# GaIn3As3P (R3m): strain along [11-20] under uniaxial stress needed for a chosen mean nearest-neighbour distance

Goal: find the strain along [11-20] under uniaxial stress at which the mean nearest-neighbour distance of GaIn3As3P (R3m) reaches 2.5337 Å, within 0.0006 Å. Calculations with PBEsol in VASP answer this. Runs are possible only at -3, -1.5, 0, +1.5 and +3 %.

First run at +3 % gives 2.5461 Å. Stretching a crystal usually moves its atoms apart. With the current value too high, that points to +1.5 %, which gives 2.5458 Å.

The last step went the right way but not far enough, so the next run is at 0 %, further on. It gives 2.5455 Å. Right direction, but too short a step. Going further, to −3 %, gives 2.5337 Å. Target reached within the tolerance after four runs, so no further runs are needed.